Here is our question. At which biaxial strain in its plane does the density of states near the Fermi level of NbS2 (single layer) reach 0.894 states/eV per atom, within 0.010 states/eV per atom? We answer it with PBE calculations in CP2K. Only the following settings can be chosen for a run: 0, +1.5, +3 and +6 %.

Our starting point is +1.5 %. There the calculation gives 0.936 states/eV per atom. We are too high. A single run cannot show the right direction. The second run, at 0 %, gives 0.888 states/eV per atom. We have hit the target within the tolerance. The search is over.